The aim was a strain normal to the plane of −0.9 % for La2Ga5In5Co (I-4m2), to within 0.1 %, by adjusting the biaxial strain in the (100) plane. The calculations used r2SCAN in the unnamed code. Calculations can only be run at the following settings: -1, -0.5, +0.5 and +1 %.

At −0.5 %, the calculation gives 0.4 %.

At this point the result is too high. It is known that a crystal that is stretched in a plane usually gets thinner across it, so the search moves to +1 %. This gives −0.9 %. This lies within the tolerance, so the search ends here.